Calculations with PBEsol in the unnamed code were used to locate the share of W replaced by La at which the distance to the site's neighbours of WN (WC type) came to 2.4039 Å, within 0.0040 Å. Only the settings 0, 5.56, 12.5 and 25 % were available for the calculations.

The search began at 12.5 %, which gave 2.4123 Å. The value so far was too high, so a second calculation was performed at 0 % to determine the direction. This gave 2.1815 Å. Because the target lay between the results at 0 % and 12.5 %, the search continued at 5.56 %, which gave 2.4020 Å. This value fell within the tolerance, so the search was concluded after three runs. Interpolating between the runs gave about 6.84 % as the setting for exactly 2.4039 Å.